### Finding the share of Se replaced by S at which SnPbSe3 (single layer) has the desired mean nearest-neighbour distance

For SnPbSe3 (single layer), the share of Se replaced by S is sought at which the mean nearest-neighbour distance equals 2.69 Å to within 0.01 Å. The calculations use LDA in CP2K. The available settings are limited to 0, 16.7, 66.7, 83.3 and 100 %, and no runs can be made at other values.

A first run is made at 0 %. It gives 2.73 Å. Since the first run was made at an extreme setting and returned a value that was too high, the search can continue in one direction only. The next run used 16.7 % and gave 2.70 Å. The result lies within the tolerance of the target value, so the search is complete after two runs.